Among 11 crystals that contain aluminium, we want one with a volume per atom of 27.92 Å³, accepting a deviation of up to 0.50 Å³. The candidates are run one by one with rVV10 in VASP.

The candidates and their known mean atomic mass are listed in the table.

| candidate | structure | mean atomic mass (u) |
|---|---|---|
| ZnAl2P2I2 | R3m | 62.16 |
| AlP | wurtzite | 28.98 |
| AlSb | zinc blende | 74.37 |
| SrCaHfAlO6 | F-43m | 42.92 |
| Al2Mo | I4/mmm | 49.97 |
| AlGa3P4 | Cm | 45.01 |
| AlB5As6 | P-62m | 44.21 |
| AlBAs2 | P3m1 | 46.91 |
| MgAl2Se4 | R-3m | 56.31 |
| Ti4AlGaC2 | P-6m2 | 39.02 |
| AlSe | P6_3mc | 52.98 |

Among crystals that contain aluminium, a higher mean atomic mass has mostly gone together with a larger volume per atom in earlier results. That trend helps decide which candidate to try next.

1. For the first candidate, Al2Mo, the result is 15.57 Å³.
2. Too low. We therefore moved to a higher mean atomic mass and took AlSb, with 74.37 u. It yields 30.71 Å³.
3. The result is above the target, which points to a crystal with a lower mean atomic mass. Next is ZnAl2P2I2 (62.16 u), giving 27.59 Å³.

This crystal meets the target within the tolerance, so no further candidates were needed after three runs.